Using MACE-MPA-0 in MACE 0.3.16, we determine at which biaxial strain in the (110) plane the volume per atom of LaYSc2O6 (I-42m) comes to 13.105 Å³, within 0.010 Å³. Keep in mind that runs exist only for 0, +0.5, +1 and +1.5 %, so the answer must be one of these settings.

Run one is made at 0 %. It gives 13.025 Å³. The value so far is too low. Since stretching a crystal usually gives it more volume, the next setting to try is +1 %, which gives 13.176 Å³. A linear estimate from the last two results puts the target near +0.53 %. We run the closest available setting, +0.5 %, and obtain 13.100 Å³. Since this lies within the tolerance, the search is finished.

All runs discussed so far are collected in the following table, in the order they were made.

| strain (%) | volume per atom (Å³) |
|---|---|
| 0 | 13.025 |
| 1 | 13.176 |
| 0.5 | 13.100 |